Finding the thickness of a film with (11-20) faces at which GaAlAs2 (P3m1) reaches a target minimum direct gap

This search varies the thickness of a film with (11-20) faces for GaAlAs2 (P3m1) until its minimum direct gap comes within 0.03 eV of 2.31 eV. Each run uses r2SCAN in GPAW 26.7.0. Runs are possible only at 4, 8, 12 and 16 Å.

Starting at 8 Å, the calculation returns 2.08 eV. That is too low. One run does not show which way to go, so a second run follows at 12 Å. It gives 1.80 eV. The change goes the wrong way. On the other side, at 4 Å, the value is 2.30 eV. With this result inside the tolerance, the search ends. It takes three runs in all.